Among 9 point defects in crystals that contain gallium, which one has a maximum gap near the Fermi level of 1.310 eV, within 0.030 eV? I find out with PBE calculations in ABINIT 10.8.3, one crystal at a time.

From earlier calculations I already know the distance to the site's neighbours of every candidate:

```
candidate	crystal structure	defect	mean distance to neighbours (Å)
GaAlN2	P3m1	12.5% C	2.03
Al3GaS6	R3	16.7% P	2.54
InGaZnO4	R3m	25% F	2.40
Ga3AlN4	Pm	25% C	2.02
GaAlP2	R3m	14.3% Si	2.30
GaN	wurtzite	P-doped, cell of 36 atoms	2.23
Al5GaN6	P3m1	20% Si	1.87
AlGa3As2P2	Pmm2	16.7% Cd	2.59
ScAlGaN3	P3m1	Zr-doped, cell of 24 atoms	2.22
```

I choose the candidates using a trend from earlier results: among point defects in crystals that contain gallium, the maximum gap near the Fermi level is mostly smaller where the distance to the site's neighbours is larger.

1. The first candidate is InGaZnO4 with 25% F, and its maximum gap near the Fermi level comes out as 0.936 eV.
2. Since the value is too low, I move to Zr-doped ScAlGaN3, whose distance to the site's neighbours is smaller at 2.22 Å. The result is 1.108 eV.
3. The last two results, joined by a straight line, point to a distance to the site's neighbours of about 2.01 Å. I pick Ga3AlN4 with 25% C, the nearest remaining candidate with 2.02 Å, which gives 1.316 eV.

This is the crystal I was after, which ends the search.